# Finding the thickness of a film with (11-20) faces that gives CdZnS2 (R3m) a set electron affinity

Search over thickness of a film with (11-20) faces for CdZnS2 (R3m): the electron affinity should come to 4.074 eV within 0.010 eV. Calculations: PBEsol, Quantum ESPRESSO 7.5. Calculations can be done at 5.9, 7.9, 9.9 and 11.8 Å only.

The first run, at 11.8 Å, gives 4.192 eV.

First run at an extreme setting: the value is too high. All remaining settings lie on one side of it. Next is 7.9 Å, with a result of 4.071 eV.

That lies close enough to the target of 4.074 eV, and the search stops here after two runs.